We're searching for the pressure that gives MoP (WC type) a mean nearest-neighbour distance of 2.425 Å, plus or minus 0.002 Å, by running PBEsol in the unnamed code at several settings. Runs exist for 0, 4, 8 and 16 GPa. Those are the only settings we can pick from.

We start at 0 GPa and get 2.438 Å.

The value so far is too high. We know that pressure usually brings the atoms closer together, so the next setting should lie on the side that corrects this. That points to 8 GPa, which gives 2.414 Å.

A linear estimate from the last two points puts the target near 4.3 GPa. So we go to 4 GPa, the closest available setting, and get 2.425 Å.

This result is within the tolerance, which ends the search.